## A target maximum zone-centre phonon frequency without LO shift among crystals that contain indium

Out of 16 crystals that contain indium, we want the one with a maximum zone-centre phonon frequency without LO shift of 581 cm⁻¹, within 20 cm⁻¹. Candidates are calculated in turn with PBEsol, using the unnamed code. Here is the mean nearest-neighbour distance of each candidate, as found in earlier calculations.

\begin{tabular}{lrr}
\hline
candidate & structure & mean nearest-neighbour distance (Å) \\
\hline
YGa2InO6 & P-3m1 & 1.9910 \\
ScInO3 & R3c & 2.0709 \\
GaIn3Sb4 & Cm & 2.7357 \\
YSc2In2N5 & Imm2 & 2.2674 \\
ScInCu2O4 & P-3m1 & 1.8953 \\
InAuPd2Sn & P3m1 & 2.6762 \\
Sc2AlInO6 & P-6m2 & 1.9965 \\
InNiAu2Sn2 & Immm & 2.7372 \\
GaInN2 & R-3m & 2.1880 \\
AlGaInAs3 & Cm & 2.4777 \\
GaIn4Sb2P3 & Imm2 & 2.5912 \\
GaInSe3 & C2/m & 2.5590 \\
In6Sb3As2P & Pm & 2.6564 \\
AlIn3 & Cu3Au type & 3.2178 \\
InCuAg2 & P-6m2 & 2.7371 \\
In2Ir & antifluorite & 2.7378 \\
\hline
\end{tabular}

We can use what is known for crystals that contain indium. In earlier results, those with a larger mean nearest-neighbour distance mostly had a lower maximum zone-centre phonon frequency without LO shift, so that is how we pick.

First up is In2Ir, which gives 150 cm⁻¹. Below the target, so a smaller mean nearest-neighbour distance is next: Sc2AlInO6 with 1.9965 Å. Result: 773 cm⁻¹. A linear estimate through the last two points suggests a mean nearest-neighbour distance near 2.2250 Å. GaInN2, with 2.1880 Å, is the nearest candidate left, and it gives 563 cm⁻¹. This is the crystal we were after, found after three runs.